Searching among crystals of space group I4/mmm for a crystal with a set longitudinal speed of sound

I search 10 crystals of space group I4/mmm for a longitudinal speed of sound of 4.398 km/s, within 0.100 km/s, calculating each candidate in turn with SevenNet-0 in SevenNet.

From earlier calculations I already have the mean nearest-neighbour distance for every candidate:

```
candidate,mean nearest-neighbour distance (Å)
Sr4Sb2O,2.8643
Zr4TiC2N3,2.2343
CsRb3H2Br2,3.3766
Ni2PdPt,2.6278
Sr4P2O,2.6970
Sr4As2O,2.7599
Sr4Bi2O,2.8920
Mg5SeS4,2.5907
ThPd2Ge2,2.6700
Ba4Zr2Hf2S11O,2.5858
```

In earlier results for crystals of space group I4/mmm, the longitudinal speed of sound mostly went down when the mean nearest-neighbour distance went up. This guides the search. The first candidate is Mg5SeS4, with a longitudinal speed of sound of 6.266 km/s. Above the target. A crystal with a larger mean nearest-neighbour distance comes next, Sr4Bi2O with 2.8920 Å, giving 3.017 km/s. Drawing a straight line through the last two points, I expect the target near a mean nearest-neighbour distance of 2.7639 Å. I take Sr4As2O, at 2.7599 Å the nearest one left, and get 3.908 km/s. From the last two results, a linear estimate puts the target at a mean nearest-neighbour distance of about 2.6873 Å. Among the remaining crystals, Sr4P2O is closest with 2.6970 Å. It gives 4.743 km/s. After four runs, I stopped the search at this point. The results so far and the rule guiding the search place the wanted crystal at a mean nearest-neighbour distance between 2.6970 Å and 2.7599 Å, yet none of the candidates I have not tried falls in that interval. The closest result was that of Sr4P2O, at 4.743 km/s.